## Screening crystals that contain tellurium for a crystal with a given formation energy

We search among 14 crystals that contain tellurium for a crystal with a formation energy of -0.6454 eV/atom, within 0.0300 eV/atom. We calculate the formation energy for one candidate at a time with PBEsol in GPAW 26.7.0. The candidates and their known mean atomic mass are as follows.

| candidate | structure | mean atomic mass (u) |
|---|---|---|
| Cu2Pt2Te3S | I4/mmm | 116.5 |
| GaTlTeSe | Pm | 120.2 |
| FeCu2SiTe4 | Fmm2 | 90.2 |
| Pd2PtSnTe4 | P-1 | 129.6 |
| Li2AlGaTeSe3 | P1 | 59.4 |
| TlCu2Te2 | I4/mmm | 117.3 |
| Ge3Sn3Te3SeS2 | Cm | 91.7 |
| MnFePb4Te2Se4 | P3m1 | 125.9 |
| Ge2BiSbTe5 | Cm | 123.8 |
| NaCuTe | P4/nmm | 71.4 |
| BeCdTeSe | R3m | 82.0 |
| WTeO6 | R-3 | 50.9 |
| InBiTe | P3m1 | 150.5 |
| Zn6Te5Se | P3m1 | 92.4 |

For crystals that contain tellurium, a higher mean atomic mass mostly goes with a higher formation energy in earlier results. We use this trend to choose the next candidate. The search begins with TlCu2Te2, which yields -0.1270 eV/atom. The result lies above the target, which points to BeCdTeSe with its lower mean atomic mass of 82.0 u. It yields -0.1885 eV/atom. Since the result is too high, the next candidate has a lower mean atomic mass. WTeO6 (50.9 u) gives -1.5549 eV/atom. From a straight line through the two most recent results, the target corresponds to a mean atomic mass of about 71.6 u. The closest remaining crystal is NaCuTe (71.4 u), with a result of -0.4632 eV/atom. A straight line through the last two results puts the target at a mean atomic mass of about 68.0 u. Of the remaining candidates, Li2AlGaTeSe3 comes closest (59.4 u) and gives -0.8735 eV/atom. The search ends here without a match. Taken together with the rule that guides the search, the results so far place the wanted crystal at a mean atomic mass between 59.4 u and 71.4 u, yet none of the untried candidates lies in that range. The closest result is that of NaCuTe, with -0.4632 eV/atom.